**Determination of the biaxial strain in the (0001) plane at which Sc2P3H3O9 (P6_3/m) attains a target density**

The question addressed was at which biaxial strain in the (0001) plane the density of Sc2P3H3O9 (P6_3/m) attains 2.37 g/cm³, within 0.01 g/cm³. It was answered by r2SCAN calculations performed with the unnamed plane-wave code. Calculations can be performed only at the following settings: -1.5, -0.75, 0, +0.75 and +1.5 %.

The search was started at 0 %. The result was 2.34 g/cm³. A value that is too low has been obtained up to this point. Since stretching a crystal usually lowers its density, the setting −1.5 % is selected next, and the result is 2.39 g/cm³. According to a straight line through the last two runs, the target lies at about −0.90 %. The closest setting available, −0.75 %, gave 2.36 g/cm³. The target of 2.37 g/cm³ is thus met within the tolerance, and the search is ended after three runs.